The aim is to find which of 10 crystals of space group Immm has a longitudinal speed of sound of 7.3 km/s, within 0.1 km/s. The longitudinal speed of sound is calculated for one candidate at a time with PBEsol in VASP 6.6.1.

Earlier calculations give the following values of volume per atom for the candidates.

```
candidate  volume per atom (Å³)
W3SnO8                    11.54
TiNbSi2                   14.84
Ca2AgPd2                  21.25
Hf2TiC3                   11.50
Li2AgCl3                  17.93
TiTa2C3                   10.64
ZrNb2CN2                  11.29
Ag5I2Cl3                  22.86
Ba5Se4S                   34.43
Sc2TaNbO8                 11.80
```

Earlier results for crystals of space group Immm show that those with a larger volume per atom mostly have a lower longitudinal speed of sound. This was used to guide the choice of the next candidate. We start with Ca2AgPd2, which gives a longitudinal speed of sound of 4.1 km/s. Too low, so a crystal with a smaller volume per atom is tried: TiTa2C3, at 10.64 Å³, which gives 7.3 km/s. The result matches the target of 7.3 km/s within the tolerance, so this crystal is the one sought.